**The share of P replaced by As needed for a given lattice parameter c of MgP4 (P2_1/c)**

Calculations with PET-OMat-S in UPET 0.3.1 are used to find at which share of P replaced by As the lattice parameter c of MgP4 (P2_1/c) equals 7.58 Å, within 0.02 Å. Calculations are available only at 0, 12.5, 50, 75 and 100 %.

At 50 %, the first calculation gives 7.84 Å. This is above the target. One run does not show which way to go, so a second run is made at 12.5 %. It gives 7.63 Å. Drawing a straight line through the last two results puts the target near 4 %. The run is made at 0 %, the nearest available setting, and gives 7.57 Å. Since the value is now within the tolerance, no further runs are needed. The search took three runs in all.

The runs are listed here in the order in which they were made.

| share replaced (%) | c (Å) |
|---|---|
| 50 | 7.84 |
| 12.5 | 7.63 |
| 0 | 7.57 |